At which biaxial strain in the (001) plane does the volume per atom of Au2PTe3I2 (Pm) reach 31.128 Å³, within 0.040 Å³? Calculations with PBE in VASP are used to find it. Calculations are limited to -2, -1, 0, +1 and +2 %.

The first run, at 0 %, gives 30.630 Å³. The result so far is too low, and stretching a crystal usually gives it more volume. This points to +1 %. Result: 30.899 Å³. From the last two runs, a linear estimate gives roughly +1.9 %. The closest setting that can be used is +2 %. It yields 31.119 Å³. This is within the tolerance, and the search ends after three runs.